Which of the crystals of space group Im-3 has the wanted volume per atom

The question here is which of 15 crystals of space group Im-3 has a volume per atom of 23.92 Å³, within 0.50 Å³. The volume per atom is calculated with PBEsol in VASP, one candidate at a time.

Each candidate's mean atomic mass is known in advance and appears in the table below.

| candidate | mean atomic mass (u) |
|---|---|
| NiSb3 | 106.0 |
| NiP3 | 37.9 |
| BaFe4Sb12 | 107.2 |
| SrFe7O12 | 33.5 |
| CaFe4Sb12 | 101.4 |
| NiAs3 | 70.9 |
| Ga12Mo | 71.7 |
| FeSb3 | 105.3 |
| TiAl12 | 28.6 |
| LaFe4P12 | 43.2 |
| Ti4Zn3SnO12 | 34.9 |
| YOs4P12 | 71.9 |
| Hf4Cu3SnO12 | 60.8 |
| CaOs4Sb12 | 133.1 |
| Ti4Cu3O12 | 30.2 |

We rely on a trend seen in earlier results for crystals of space group Im-3. Those with a higher mean atomic mass mostly have a larger volume per atom. The search begins with LaFe4P12, and the result is 13.65 Å³. The value lies below the target. The next candidate, BaFe4Sb12, has a higher mean atomic mass of 107.2 u and yields 22.20 Å³. Since the value falls short of the target, CaOs4Sb12 was taken next because of its higher mean atomic mass of 133.1 u. The result is 23.79 Å³. So this is the crystal that was looked for, and no further candidates need to be checked.